At what biaxial strain in the (100) plane does the band gap of RbYCdN2 (P222) reach 1.87 eV, within 0.01 eV? Calculations with PBE0@PBE in GPAW were used to find out. The geometries used here come from an earlier relaxation with PBEsol, not with the method that produced the tabulated values. Bear in mind that we can only look at -2.4, -1.2, 0, +1.2 and +2.4 %, since those are the settings for which runs can be done here.

At +1.2 %, the starting point, the result is 1.72 eV. That is too low, and one run alone does not show which way to move, so a second run was made at -1.2 %. It gives 1.85 eV.

The direction was right, but the step fell short. The next run, at -2.4 %, gives 1.91 eV. Neither -2.4 % nor -1.2 % gives a result within the tolerance, although these two neighbours enclose the target of 1.87 eV. A straight line between their results reaches the target near -1.6 %. The best available setting is -1.2 %, which gives 1.85 eV.